At which biaxial strain in the (0001) plane does the density of CrMo3N4 (P-6m2) come to 8.65 g/cm³, within 0.02 g/cm³? We find out with PBE in VASP. We can run the calculation only at -1.6, -0.8, 0, +0.8 and +1.6 %.

At 0 % the calculation gives 8.56 g/cm³. Here stretching a crystal usually lowers its density. Our result is too low, so -0.8 % is the sensible next step. It yields 8.66 g/cm³. We are within the tolerance now, and the search stops after two runs. The runs bracket the target. Interpolation places exactly 8.65 g/cm³ near -0.720 %.